Goal: find the share of In replaced by Nb at which InN (rock salt) has a lattice parameter a of 4.455 Å within 0.010 Å, using PBEsol calculations in VASP. Sampling is restricted to 0, 25, 75 and 100 %, with nothing in between.

The search begins at 25 %, with a result of 4.610 Å. That is too high, and one run does not show which way to go, so a second run follows at 100 %. It gives 4.379 Å.

From the last two results, a straight line suggests roughly 75 %. The nearest choice is 75 %, which gives 4.457 Å. Target reached: 75 % gives 4.457 Å, close enough to 4.455 Å, after three runs in all.